This part of the report searches 9 crystals of two elements for one with a minimum direct gap of 1.419 eV, within 0.200 eV, and the minimum direct gap of each candidate is calculated in turn with HSE06@PBE in GPAW. Before these calculations, the structures of the crystals had been relaxed with a different method, PBEsol. The mean atomic mass of every candidate is already known and is listed in the table below.

\begin{tabular}{lrr}
\hline
candidate & structure & mean atomic mass (u) \\
\hline
RbO & Immm & 51 \\
Mg2Si & antifluorite & 26 \\
Si2Ge & Imma & 43 \\
ZnTe & wurtzite & 96 \\
HfO2 & P2\_1/c & 70 \\
HgP2 & P4\_32\_12 & 88 \\
MgF2 & fluorite & 21 \\
SiGe5 & I-4m2 & 65 \\
CdTe & P3\_121 & 120 \\
\hline
\end{tabular}

Earlier results for crystals of two elements show that those with a higher mean atomic mass mostly have a smaller minimum direct gap, and this trend was used to guide the choice of candidates. The first calculation was done for SiGe5, and the result is 0.986 eV. The result is too low, which points to a lower mean atomic mass. The next candidate is therefore Si2Ge, with a mean atomic mass of 43 u, and it gives 1.536 eV. This is close enough to the target of 1.419 eV, so this crystal is the one that was sought, found after two runs.